What we want is the strain along [010] under uniaxial stress at which FeNiB2 (Pmc2_1) has a volume per atom of 7.945 Å³, give or take 0.004 Å³. To find it, we run PET-OMat-S calculations in UPET 0.3.1. Here the choice is fixed in advance: a run is possible at -1.6, -0.8, 0, +0.8 and +1.6 % and at no other setting.

First we try 0 %, which gives 7.921 Å³.

Here is the reasoning. The value is too low, and stretching a crystal usually gives it more volume. Following that, we pick +0.8 % and get 7.942 Å³.

That is within the tolerance, so we stop.